Finding a crystal with a chosen effective hole mass among crystals of four elements

Our question: which of 11 crystals of four elements has an effective hole mass of 0.69 mₑ, within 0.02 mₑ? We calculate the effective hole mass for one candidate at a time, with PBE+D3(BJ) in the unnamed plane-wave code. Earlier calculations give the minimum direct gap of each candidate. They are listed below.

```
candidate,minimum direct gap (eV)
YAgI2F2 (R3m),1.0
Ga3In3TeSe5 (Cm),0.4
LuTlAsCl (R3m),2.3
Sb2AsI2Cl (Pmc2_1),0.7
NaLiNb2Br12 (Pc),1.5
Ga8Te2Se3S3 (P3m1),0.5
ZrHf3Se3S5 (Cm),0.5
AlB3P2N2 (Pmm2),1.2
WMoSe3S (Cm),1.2
Al8Te2Se3S3 (P3m1),1.3
NbReSe2S2 (Cm),1.3
```

In earlier results for crystals of four elements, minimum direct gap and effective hole mass mostly rise together. So we pick candidates by their minimum direct gap.

1. Candidate one is ZrHf3Se3S5, with a result of 0.26 mₑ.
2. To bring the value up, the next candidate has a larger minimum direct gap: YAgI2F2 (1.0 eV). The result is 0.68 mₑ.

This crystal meets the target, 0.69 mₑ, and we stop after two runs.